### AlGaO3 (R32): band gap against pressure

Aim: find the pressure at which AlGaO3 (R32) has a band gap of 6.04 eV, within 0.02 eV. Method: G0W0@PBE, run in VASP 6.6.1. The structures used here were relaxed in advance at the PBE level. Runs are possible only at 0, 2.5, 5 and 7.5 GPa.

Starting at 5 GPa, the value comes out at 6.20 eV.

That is too high, and one run does not show which way to go. A second run at 0 GPa gives 5.90 eV.

A straight line through the last two runs reaches the target at about 2.3 GPa. The nearest available setting, 2.5 GPa, gives 6.05 eV.

This lies close enough to the target of 6.04 eV, and the search stops after three runs.

For reference, the runs above in the order they were made.

```
pressure (GPa)  band gap (eV)
5                        6.20
0                        5.90
2.5                      6.05
```